# Matching a target density within crystals of space group Cm that contain arsenic

This report follows a search among 11 crystals of space group Cm that contain arsenic. The target is a density of 4.43 g/cm³ within 0.08 g/cm³, and we calculate each candidate with PBE+D3(BJ) in SIESTA.

The following table gives the known mean atomic mass for each candidate.

| candidate | mean atomic mass (u) |
|---|---|
| Al2Ga2As3N | 54.0 |
| Ga3In3Sb4As2 | 99.2 |
| GaAlAs2 | 61.6 |
| Ga5InAs5P | 72.4 |
| Al3SbAsP | 51.4 |
| Ga3B3Sb4As2 | 73.2 |
| Ga7SbAs2P4 | 63.1 |
| Al3Ga3Sb4As2 | 77.2 |
| Al2Ga2SbAs3 | 67.5 |
| Al6SbAsP4 | 40.2 |
| Al2Ga2As3P | 56.1 |

For crystals of space group Cm that contain arsenic, earlier results show that the density mostly rises with the mean atomic mass, with a higher mean atomic mass giving a higher density. This steers the search. The first candidate is Al2Ga2As3P, and its density comes out at 4.13 g/cm³. The result is too low, so we move to a crystal with a higher mean atomic mass: GaAlAs2, with 61.6 u. It gives 4.40 g/cm³. With this result the crystal matches 4.43 g/cm³, and the search stops after two runs.